Using rVV10 in the unnamed code, I looked for the pressure that brings the band gap of H2C4SN (P2_1/c) to 2.458 eV, to within 0.020 eV. I should say that runs are possible at 0, 2, 4 and 6 GPa and at nothing in between.

The first run, at 0 GPa, gave 2.759 eV. Next comes 2 GPa, with a result of 2.608 eV. The reason for this choice is that the first run, at an end of the available settings, gave a value that was too high, which leaves only one side open. A linear estimate from the last two runs gives about 4.0 GPa. The next run was therefore at 4 GPa, the nearest available setting, with a result of 2.468 eV. With 2.468 eV at 4 GPa, the target is met. In all, this took three runs.

For reference, this is the full list of runs, in the same order as they were carried out.

```
pressure (GPa)  band gap (eV)
0                       2.759
2                       2.608
4                       2.468
```